The aim is a phonon-limited hole mobility at 300 K of 115.7 cm²/(V s) for BaAlSiH (P3m1), with a tolerance of 1.0 cm²/(V s). The required strain along [0001] under uniaxial stress is located by a series of PBEsol calculations in Quantum ESPRESSO. Mobilities combine HSE06 bands (VASP) with GGA electron–phonon couplings (Quantum ESPRESSO). The settings considered here are restricted to -2.4, -1.6, -0.8 and 0 %.

Starting at 0 %, the calculation gives 104.6 cm²/(V s). The first calculation used the setting at one end of the range and gave a value below the target. The search was accordingly restricted to the remaining side, where -0.8 % yielded 109.6 cm²/(V s). From a straight line through the two most recent results, the target is expected at about -1.78 %. The run is made at -1.6 %, the nearest available setting, and gives 115.4 cm²/(V s). With this value, the target of 115.7 cm²/(V s) is met within the tolerance, so the search was ended after three runs.

All runs described above are listed in the table below in the order in which they were performed.

| strain (%) | hole mobility at 300 K (cm²/(V s)) |
|---|---|
| 0 | 104.6 |
| -0.8 | 109.6 |
| -1.6 | 115.4 |